The aim here is to find at which share of Ta replaced by Nb the band gap of Ta2O5 (Pbam) comes to 2.44 eV, within 0.02 eV. I answer this with PBEsol calculations in VASP. The structures used here had been relaxed with PBE in advance. Calculations can be carried out only at the following settings: 0, 25, 50, 75 and 100 %.

My first run used 0 % and gave a value of 2.92 eV. Starting from an extreme setting gave a value that was too high. With every remaining setting on one side, 25 % was tried next, and the result was 2.76 eV. The last two runs, joined by a straight line, point to about 75 %. At 75 %, the closest available setting, I obtained 2.51 eV. A straight line through the last two runs reaches the target at about 89 %. The nearest available setting is 100 %, which gave 2.43 eV. I consider the search complete at 100 %, where I obtain 2.43 eV. In all, it required four runs.